# Finding the biaxial strain in the (001) plane that gives Ge8Te5Se3 (Cm) a target band gap

For Ge8Te5Se3 (Cm), we search for the biaxial strain in the (001) plane that gives a band gap of 0.45 eV within 0.01 eV, using r2SCAN in VASP 6.6.1. A run is possible at -1.5, 0, +1.5 and +3 %, and at no setting in between or beyond.

At 0 %, the first calculation yields 0.39 eV. That is too low, and one run does not show which way to go, so a second run follows at −1.5 %. It gives 0.45 eV. With this result inside the tolerance, the search is complete.